**Finding a target maximum zone-centre phonon frequency without LO shift among crystals of the WC type**

Which of 12 crystals of the WC type has a maximum zone-centre phonon frequency without LO shift of 386.6 cm⁻¹, within 20.0 cm⁻¹? I calculated the maximum zone-centre phonon frequency without LO shift with PBE in VASP 6.6.1, one candidate at a time.

The following table shows, for every candidate, the bulk modulus known from earlier calculations.

| candidate | bulk modulus (GPa) |
|---|---|
| NiPd | 171.04 |
| VN | 332.39 |
| MoP | 219.30 |
| TaAl | 155.02 |
| MoN | 347.61 |
| CoAg | 127.32 |
| HfMn | 94.88 |
| TaN | 339.25 |
| NbP | 185.46 |
| CuIr | 234.83 |
| NbN | 314.44 |
| MoC | 348.24 |

Among crystals of the WC type, earlier results show that those with a higher bulk modulus mostly have a higher maximum zone-centre phonon frequency without LO shift. I used this to guide the choice.

1. My first calculation was for CoAg. The result is 207.2 cm⁻¹.
2. The result lies below the target, so the next candidate was MoP, with a higher bulk modulus of 219.30 GPa. Its result is 398.5 cm⁻¹.

So this is the crystal that the search was meant to find, reached after two runs.